**Target minimum direct gap for ZrTi3O8 (P2): search over the strain along [001] under uniaxial stress**

Calculations with HSE03 in the unnamed code are used to find at which strain along [001] under uniaxial stress the minimum direct gap of ZrTi3O8 (P2) comes to 4.087 eV, within 0.009 eV. The geometries used here come from a prior r2SCAN relaxation. The available settings are -1.6, -0.8, 0, +0.8 and +1.6 %. No other settings can be run.

We start at 0 %. The result is 4.117 eV. The result exceeds the target. With one point the direction is unknown, so we try +1.6 %, which gives 4.023 eV. Drawing a straight line through the last two results gives about +0.51 %. At +0.8 %, the nearest setting, the result is 4.071 eV. The target of 4.087 eV lies between the results for 0 % and +0.8 %, which are neighbouring settings. Neither result is within the tolerance. The closest is +0.8 %, with 4.071 eV. A straight line between the two results reaches the target at about +0.52 %.